**Dependence of the density of NiSi2 (fluorite) on share of Ni replaced by Ru**

At what share of Ni replaced by Ru does the density of NiSi2 (fluorite) reach 5.624 g/cm³ within 0.050 g/cm³? Runs with r2SCAN in the unnamed plane-wave code settle this. Calculations are available only at 0, 25, 50, 75 and 100 %, so the answer must be chosen from these settings.

At 0 %, the starting point, the result is 4.877 g/cm³.

The opening run, at the outermost setting, returned a value that is too low. The remaining candidates all lie on one side of it, so 25 % follows, with a result of 5.168 g/cm³.

A linear estimate from the last two results puts the target at about 64 %, so the run is made at 75 %, the closest setting available, and gives 5.653 g/cm³.

The result is within the tolerance, which ends the search after three runs.